### Choice of biaxial strain in its plane for a required mean nearest-neighbour distance in PtS2 (single layer)

For PtS2 (single layer), which biaxial strain in its plane gives a mean nearest-neighbour distance of 2.416 Å within 0.002 Å? Calculations with PBE in Quantum ESPRESSO answer this. Results can be obtained only for 0, +1, +2 and +4 %.

First run, at 0 %: 2.401 Å. It is known that stretching a crystal usually moves its atoms apart. The value is too low, so +1 % is the next setting. It gives 2.408 Å. By a straight line through the last two results, the target lies at about +2.1 %. Closest setting: +2 %. It gives 2.417 Å. The target was 2.416 Å. This result is within the tolerance, so the search stops.